# Determination of the strain along [0001] under uniaxial stress at which Li2TaNbO6 (R-3) attains a specified mean nearest-neighbour distance

For Li2TaNbO6 (R-3), the strain along [0001] under uniaxial stress is to be found at which the mean nearest-neighbour distance equals 2.0085 Å within 0.0005 Å. Runs are made with PBE in SIESTA. Runs are limited to the following settings: 0, +1.5, +3 and +4.5 %.

The initial run is carried out at 0 % and gives 2.0015 Å.

So far the value is too low. It is known that stretching a crystal usually moves its atoms apart, and the search is therefore moved to +3 %, where 2.0085 Å results.

With this result inside the tolerance, the search is complete after two runs.